### Searching crystals of space group C2 for a wanted mean nearest-neighbour distance

Which of 10 crystals of space group C2 has a mean nearest-neighbour distance of 2.565 Å, within 0.020 Å? To find out, we calculate the mean nearest-neighbour distance with PET-OMat-S in UPET, one candidate at a time. The table below gives the known mean atomic mass of each candidate.

| candidate | mean atomic mass (u) |
|---|---|
| AlInCdTe2S2 | 81.9 |
| TiTaSi2Ge2 | 71.7 |
| In2Cu2TeS3 | 72.6 |
| Nb2ZnCdO7 | 43.2 |
| InTlCu2Se2S2 | 83.5 |
| Ge3Sn3N8 | 49.0 |
| Al3Ga2P5 | 37.5 |
| AlGaIn2BSb5 | 94.6 |
| Ga2Cu2SeS3 | 55.2 |
| CsCrP2Se7 | 72.7 |

Earlier results for crystals of space group C2 show that those with a higher mean atomic mass mostly have a larger mean nearest-neighbour distance. We used this to guide our choice of candidates. We begin the search with Nb2ZnCdO7 and obtain a mean nearest-neighbour distance of 1.933 Å. Since we are below the target, we look for a higher mean atomic mass. For AlGaIn2BSb5 it is 94.6 u, and the result is 2.556 Å. With this result the crystal meets the requirement, and the search stops.